**Value of pressure giving a required lattice parameter c for MoC (WC type)**

The lattice parameter c of MoC (WC type) is to reach 2.8153 Å, within 0.0010 Å, by choice of the pressure. Runs use PET-OMat-S in UPET 0.3.1. Runs are possible only at the following settings: 0, 3, 6, 9 and 12 GPa.

A first run at 0 GPa yields 2.8247 Å. So far the result is too high, and because pressure usually shortens the lattice parameters, the search moves to 3 GPa: 2.8185 Å. Right direction, too short a step. The next run, at 6 GPa, gives 2.8126 Å. The search ends without a match. The results for 3 GPa and 6 GPa, which are neighbours, bracket 2.8153 Å, yet both fall outside the tolerance. The closest is 6 GPa at 2.8126 Å, and linear interpolation puts the target near 4.6 GPa.